Sn2Se3S (P3m1): adjusting pressure to obtain a required change in volume per atom

The change in volume per atom of Sn2Se3S (P3m1) is to be brought to −4.0 %, within 0.4 %, by adjusting the pressure. All runs use PBE+D3(BJ) in VASP. Only the settings 1.5, 3, 4.5 and 6 GPa are accessible to the calculations.

The first run, at 6 GPa, gives −11.5 %.

An extreme setting was used for the first run, and the resulting value fell short of the target. The remaining settings all lie on one side of it. Of these, 4.5 GPa came next and gave −9.5 %.

A linear estimate from the last two results places the target near 0.4 GPa. At 1.5 GPa, the closest setting available, the value is −4.2 %.

With −4.2 % at 1.5 GPa, the requirement is satisfied. In all, three runs were made.